Aim: find the pressure at which Si5GeN8 (I-4) has a lattice parameter c of 6.52 Å (tolerance 0.01 Å). Method: PBEsol, run in VASP. Only 0, 4, 8 and 12 GPa can be run, and nothing else is available.

Starting at 12 GPa gives 6.45 Å. 4 GPa next, because the value is too low and pressure usually shortens the lattice parameters. Result: 6.51 Å. This is close enough to 6.52 Å, so the search ends here, after two runs.